The minimum direct gap of MgO (rock salt) is to be brought to 2.15 eV, within 0.01 eV, by varying the thickness of a film with (110) faces. Each run is an LDA calculation in VASP. All calculations use structures relaxed earlier with PBEsol. The accessible settings are limited to 6, 8.9, 11.9 and 14.9 Å.

The search starts at 11.9 Å, which gives 2.12 eV. Too low. With one run the direction is unknown, so a second run is made at 6 Å. It gives 1.96 eV. The last step went the wrong way. The next run, on the other side, is at 14.9 Å and gives 2.15 eV. This matches the target of 2.15 eV within the tolerance, so the search ends after three runs.